## Screening of crystals that contain yttrium for volume per atom

The search seeks, among 10 crystals that contain yttrium, one with a volume per atom of 10.864 Å³ to within 0.400 Å³, calculating each candidate in turn with SevenNet-0 in SevenNet.

The candidates, with their known mean atomic mass:

```
candidate     structure  mean atomic mass (u)
LaYGa2O6          P-3m1                    46
YPtSb      half-Heusler                   135
YPO4           I4_1/amd                    31
YTi2AgO6         Pmn2_1                    39
LaYTe2O2           Aea2                    86
Y6ScAlN8           C2/m                    45
YAlO3               R3m                    33
Y2C3              I-43d                    43
YScAl2N4           P2/m                    30
YScGa2N4             Cm                    41
```

The choice is guided by earlier results for crystals that contain yttrium, in which the volume per atom is mostly larger where the mean atomic mass is higher.

For YPtSb, the first candidate, the volume per atom comes out as 24.247 Å³.

Too high, so the search turns to a lower mean atomic mass, choosing YScGa2N4 (41 u), which gives 11.690 Å³.

From the last two results, a linear estimate gives a mean atomic mass of about 35 u. The closest candidate left is YAlO3 (33 u), which gives 12.133 Å³.

The result for YAlO3 moved away from the target, against the rule of thumb, so mean atomic mass is not the only factor. To lower the result, YScAl2N4, with a lower mean atomic mass of 30 u, is calculated next: 10.906 Å³.

It is thus the crystal sought, found after four runs.